### Which of the crystals that contain nickel meets a target maximum zone-centre phonon frequency without LO shift

This search uses SevenNet-l3i5 in SevenNet 0.13.0 to calculate the maximum zone-centre phonon frequency without LO shift of 12 crystals that contain nickel, one at a time, until one comes to 843.59 cm⁻¹ within 20.00 cm⁻¹. For every candidate, the mean atomic mass is known in advance, as the table shows.

| candidate | structure | mean atomic mass (u) |
|---|---|---|
| NbCo2NiSi2 | Pmn2_1 | 54.27 |
| MgGa3Ni4 | R-3m | 58.53 |
| AlNi7 | I4/mmm | 54.73 |
| Ca2CdNiO6 | P4/mmm | 34.73 |
| CoNiPt2Si4 | Pm | 77.52 |
| AlFe3Ni3Sb | Amm2 | 61.54 |
| SrCeNiO4 | I4mm | 50.06 |
| FeCoNi2 | Pmmm | 58.04 |
| NiPdSi2 | Pmn2_1 | 55.32 |
| Co2NiSn | P4/mmm | 73.82 |
| Ni3AgSn2Sb | Cm | 91.88 |
| NiIrGe2 | Pmn2_1 | 99.04 |

In earlier results for crystals that contain nickel, a lower maximum zone-centre phonon frequency without LO shift mostly came with a higher mean atomic mass, so the mean atomic mass serves as a guide.

The search opens with NiPdSi2, and the result is 366.51 cm⁻¹. That is too low, so a crystal with a lower mean atomic mass is next: Ca2CdNiO6, whose mean atomic mass is 34.73 u. It gives 845.86 cm⁻¹. This crystal fits the target, and the search ends here.